The task is to find, among 12 crystals that contain nitrogen, one whose density equals 4.500 g/cm³ within 0.300 g/cm³. Each candidate is calculated in turn with VASP at the PBE level.

For each candidate, the mean atomic mass is available in advance, as shown below.

\begin{tabular}{lr}
\hline
candidate & mean atomic mass (u) \\
\hline
ZrHf5N6 (P-3m1) & 89 \\
SiC2N4 (Pn-3m) & 15 \\
NbAgN2 (R-3m) & 57 \\
Hf4C3N (R-3m) & 96 \\
GaAl3N4 (I-42m) & 26 \\
Al3GaInBN6 (Cm) & 30 \\
HfNb2VN4 (P-6m2) & 59 \\
ScGaN2 (R-3m) & 36 \\
Ga3AlN4 (C2/m) & 37 \\
ZrHfN2 (C2/m) & 74 \\
Sc2AlInN4 (C2/m) & 36 \\
In3AsN2 (P3m1) & 75 \\
\hline
\end{tabular}

Earlier results for crystals that contain nitrogen show that a higher mean atomic mass mostly goes with a higher density. This is used to guide the choice of candidates. The first crystal calculated is ZrHfN2, with a density of 10.386 g/cm³. The value exceeds the target. Next, GaAl3N4 is chosen for its lower mean atomic mass (26 u), and 3.929 g/cm³ is obtained. By a straight line through the last two points, the target lies near a mean atomic mass of 30 u. Al3GaInBN6, with 30 u, comes closest and gives 4.617 g/cm³. This crystal is accordingly taken as the one that was looked for, and no further crystals are examined.